Which of 10 crystals of space group Ama2 has a mean nearest-neighbour distance of 2.92 Å, within 0.03 Å? The mean nearest-neighbour distance is calculated for one candidate at a time, with MACE-MPA-0 in MACE. The table below gives the known mean atomic mass of every candidate.

```
candidate   mean atomic mass (u)
SnPb2S4                     94.5
ZnCu2GeTe4                  96.9
TaNb2Sb                    122.1
CdCu2SiS4                   49.5
VMnBe                       38.3
SnPb2Te4                   149.1
MgCuO2                      30.0
CdCu2SiO4                   41.4
W3Mo                       161.9
CdCu2SiSe4                  72.9
```

In crystals of space group Ama2, the mean atomic mass and the mean nearest-neighbour distance mostly rise together, as earlier results show. Those with a higher mean atomic mass thus tend to have a larger mean nearest-neighbour distance. This guided the search.

The first calculation, for ZnCu2GeTe4, gives 2.61 Å.

The value is too low. The search moves to a higher mean atomic mass. SnPb2Te4, with 149.1 u, gives 2.93 Å.

This is the crystal that was looked for. No further crystals were checked.